Calculations with PET-MAD-S 1.6 in UPET are used to determine the strain along [001] under uniaxial stress at which the mean nearest-neighbour distance of BN (zinc blende) equals 1.557 Å, within 0.001 Å. Calculations are available only at the following settings: -1, 0, +1 and +2 %.

The first run, at 0 %, gives 1.561 Å.

It is known that stretching a crystal usually moves its atoms apart. As the value was too high, the search moved to -1 %, and the result was 1.558 Å. This is within the tolerance, and the search was stopped after two runs.